We search 14 single layers that contain sulfur for an electron affinity of 3.4 eV, within 0.1 eV, running HSE06@PBE in GPAW on a single candidate at each step. The crystal structures come from a prior relaxation with PBEsol.

Earlier calculations give the band gap of each candidate, as listed below.

```
candidate      band gap (eV)
Na2SnH6S6               3.83
BiSb3Te2Se2S2           1.06
HgPSe2S                 2.32
BiSb3Se2S4              1.26
As4SeS5                 2.66
Bi4Te3S3                0.84
CaAl2S4                 2.86
SrBiS2F                 1.15
HfSn3Se2S6              1.38
BiSb3S6                 1.25
TaNbSe2S2I4             2.15
MgAl2S4                 3.18
Zr2Hf2Se5S3             1.41
BeAl2S4                 2.77
```

The choice follows a trend in earlier results for single layers that contain sulfur: where the band gap is larger, the electron affinity is mostly smaller.

We start with Zr2Hf2Se5S3, which gives 4.7 eV. To bring the result down toward the target, we choose a larger band gap: As4SeS5 with 2.66 eV, giving 3.4 eV. The search therefore ends with this crystal as the one sought.